For Re (hcp), the biaxial strain in the (0001) plane is varied until the Fermi velocity is 5.393 ×10⁵ m/s within 0.070 ×10⁵ m/s. All runs use PBE in Quantum ESPRESSO. Calculations can be run at -2.4, -1.2, 0, +1.2 and +2.4 % only.

The search starts at +1.2 %, with a result of 4.583 ×10⁵ m/s.

Too low, with no direction known from one run. A second run at -1.2 % yields 5.352 ×10⁵ m/s. That is close enough to the target, so the search stops here.